The task is to find the thickness of a film with (110) faces at which SiS2 (I-42d) has a minimum direct gap of 3.490 eV, to within 0.007 eV. The calculations use HSE06@PBE in GPAW 26.7.0. All structures were first relaxed with PBE. Only then were the listed properties calculated, with a different method. Keep in mind that runs exist only for 8, 10, 12 and 14 Å, so the answer must be one of these settings.

At 14 Å, the starting point, the result is 3.634 eV. The search began at one boundary of the settings, where the value proved too high. Moving to the only side left, it tries 12 Å and finds 3.626 eV. The last step went the right way but not far enough, so the next run goes further, to 10 Å. It gives 3.610 eV. The direction was right but the step too short. A run further on, at 8 Å, gives 3.487 eV. That result is close enough to the target of 3.490 eV, and no further runs are needed.